One of 14 crystals that contain indium with a maximum zone-centre phonon frequency without LO shift of 417.83 cm⁻¹, within a tolerance of 20.00 cm⁻¹, is sought. The candidates are calculated in turn with SevenNet-l3i5, using SevenNet 0.13.0.

The mean atomic mass of each candidate is already known and is listed in the table below.

```
candidate,structure,mean atomic mass (u)
Ga2In3As5,Imm2,86
InCuSe2,R-3m,84
InCuO,C2/m,65
InCu3O2,R-3m,56
AlInAs2,R3m,73
HfIn2CdO6,P-6m2,62
In6SbAs2P3,P-4m2,88
GaIn2AsN4,I-4,54
ScGa2InS6,P-3m1,49
In3Te2S,P-3m1,105
AlIn5N6,Cm,57
AlInS3,P6_3/mmc,48
InAg2AuPd,R3m,127
In4Cu,I4/mmm,105
```

The selection makes use of the observation, from earlier results for crystals that contain indium, that a higher mean atomic mass is mostly accompanied by a lower maximum zone-centre phonon frequency without LO shift.

1. As the first candidate, ScGa2InS6 is taken. Its maximum zone-centre phonon frequency without LO shift comes out as 345.60 cm⁻¹.
2. A crystal with a lower mean atomic mass is needed because the last value is too low. The choice falls on AlInS3 (mean atomic mass 48 u), which gives 423.08 cm⁻¹.

This crystal is therefore the one that was sought, and the search ends.